The task is to identify which of 11 crystals of three elements reaches a minimum direct gap of 2.277 eV within 0.100 eV. Calculations with HSE06 in PySCF 2.15.1 treat one candidate at a time. Before these calculations, all structures were relaxed with r2SCAN.

The table below lists each candidate together with its mean atomic mass, which is known beforehand.

```
candidate	mean atomic mass (u)
Ca3ZnO4 (Pm-3m)	31.20
In2AsP (P-4m2)	83.88
Al2AsP (P-4m2)	39.96
ZnHgSe2 (P6_3mc)	105.98
HgZnTe2 (P6_3mc)	130.29
Ga4As3P (Amm2)	66.83
LiAlSi (half-Heusler)	20.67
CaTiO3 (cubic perovskite)	27.19
B2AsN (P-4m2)	27.64
CsBrO3 (R3m)	52.16
Ga2AsP (P-4m2)	61.34
```

Among crystals of three elements, a higher mean atomic mass mostly goes with a smaller value of minimum direct gap, according to earlier results. The search makes use of this. The calculation for Ca3ZnO4, taken first, yields 2.442 eV. This result is too high, so the next candidate has a higher mean atomic mass: Al2AsP, with 39.96 u. It gives 2.228 eV. With this result the search for a crystal matching 2.277 eV is complete.